# Screening crystals of three elements by formation energy

This entry searches 14 crystals of three elements for one with a formation energy of -1.411 eV/atom, allowing 0.080 eV/atom. I calculate candidates in turn with PBEsol, using CP2K.

Earlier calculations provide the mean nearest-neighbour distance for all candidates, listed here.

| candidate | structure | mean nearest-neighbour distance (Å) |
|---|---|---|
| Ta2RuN3 | P3 | 2.05 |
| Mg3ZnO4 | P4/mmm | 2.12 |
| Cd2SeO | P-4m2 | 2.38 |
| TaFeSb | half-Heusler | 2.56 |
| LuCo6Ge6 | P6/mmm | 2.45 |
| Ta3WSe8 | Cmmm | 2.52 |
| Al2CS | R3m | 2.04 |
| MgCuO2 | P-4m2 | 1.97 |
| Cs4Si3Se3 | Fmm2 | 2.87 |
| ScGa3O6 | R3 | 1.95 |
| HfWO5 | Pmm2 | 1.88 |
| ZnIn2S4 | Ama2 | 2.40 |
| AlGaO3 | R32 | 1.91 |
| YAl2N3 | P-3m1 | 2.15 |

Among crystals of three elements, the mean nearest-neighbour distance and the formation energy have mostly risen together in earlier results: where the mean nearest-neighbour distance is larger, the formation energy is usually higher. The search uses this as a guide.

I start with AlGaO3, which gives -2.458 eV/atom.

Below target. The next choice is YAl2N3, with a larger mean nearest-neighbour distance of 2.15 Å, giving -1.355 eV/atom.

With this, the crystal that meets the target of -1.411 eV/atom is found, and the search ends.